For SnSe (GeS type), the pressure is varied until the shortest interatomic distance reaches 2.66 Å, within 0.01 Å. Each value comes from r2SCAN+rVV10 in the unnamed plane-wave code. Settings available for runs: 0, 0.9, 2.1, 4.5, 9 and 15 GPa. Intermediate values are not covered.

The search begins at 0 GPa, with a result of 2.76 Å. The current result is too high, and pressure usually brings the atoms closer together. The search therefore moves to 2.1 GPa and obtains 2.74 Å. A linear estimate from the last two points puts the target near 10.50 GPa. We run at 9 GPa, the closest setting, and get 2.69 Å. A straight line through the two latest runs hits the target near 13.14 GPa, so the next run is at 15 GPa. It gives 2.66 Å. This is within the tolerance, so the search ends.